Here is the question. At which pressure does the density of LuNi2B2C (I4/mmm) reach 8.77 g/cm³, within 0.01 g/cm³? We answer it with PBE calculations in the unnamed code. Nothing between the listed points is computed. The available settings are 0, 2, 4 and 6 GPa.

Start with 2 GPa. The value comes out at 8.60 g/cm³. Right now we are too low. From physics, pressure raises the density. So the next run should use 6 GPa. That run gives 8.77 g/cm³. This meets the target 8.77 g/cm³ within the tolerance. No more runs are needed.